### The volume per atom of HfPtSi (Pnma) as a function of biaxial strain in the (001) plane: search for the target value

The biaxial strain in the (001) plane at which the volume per atom of HfPtSi (Pnma) reaches 15.923 Å³ within 0.020 Å³ is sought. It is determined by PET-OMat-S+D3(BJ) calculations with UPET. Runs are restricted to 0, +0.5, +1 and +1.5 %, and no other settings can be used.

The first run, at 0 %, gives 15.708 Å³. It is known that stretching a crystal usually gives it more volume. With the current value too low, +1 % was therefore chosen next, and 15.913 Å³ was obtained. Since the target is reached within the tolerance, the search is complete.